For HfSi3Ge2C2 (P3m1), we search for the pressure that gives a density of states near the Fermi level of 0.321 states/eV per atom within 0.002 states/eV per atom. The calculations use PBE in SIESTA 5.4.2. Calculations are possible at 0, 3, 6 and 12 GPa and at no intermediate or further settings.

The first run, at 0 GPa, gives 0.315 states/eV per atom.

A first result below the target at the outermost setting leaves only one direction open. The search therefore turns to 3 GPa and finds 0.321 states/eV per atom. The result meets the target within the tolerance, and the search stops after two runs.